**Matching a chosen maximum zone-centre phonon frequency without LO shift among crystals that contain silver: a worked exercise**

Problem: which of 10 crystals that contain silver has a maximum zone-centre phonon frequency without LO shift of 73.1 cm⁻¹, within 7.0 cm⁻¹? We calculate the maximum zone-centre phonon frequency without LO shift one candidate at a time, with LDA in GPAW.

For each candidate, the mean nearest-neighbour distance is known from earlier work. We list them here.

| candidate | mean nearest-neighbour distance (Å) |
|---|---|
| AgI (rock salt) | 2.96 |
| CaAgTeF (P4/nmm) | 2.59 |
| Mg2AgAu (Heusler) | 2.79 |
| LiAgPtSn (F-43m) | 2.74 |
| ZnAg3 (Cmmm) | 2.76 |
| ScAg (CsCl type) | 2.89 |
| Ag2H (CdI2 type) | 2.09 |
| YAg2Sn (Heusler) | 2.96 |
| SrAgP (P6_3/mmc) | 2.73 |
| ZnAg (CsCl type) | 2.66 |

Earlier results for crystals that contain silver show a trend. Those with a larger mean nearest-neighbour distance mostly have a lower maximum zone-centre phonon frequency without LO shift. We use this to guide the choice. Step 1: calculate Mg2AgAu. The result is 265.6 cm⁻¹. We are above the target. We therefore move to a larger mean nearest-neighbour distance. The candidate AgI has 2.96 Å and gives 76.2 cm⁻¹. The result agrees with the target 73.1 cm⁻¹ within the tolerance. The search ends with this crystal after two runs.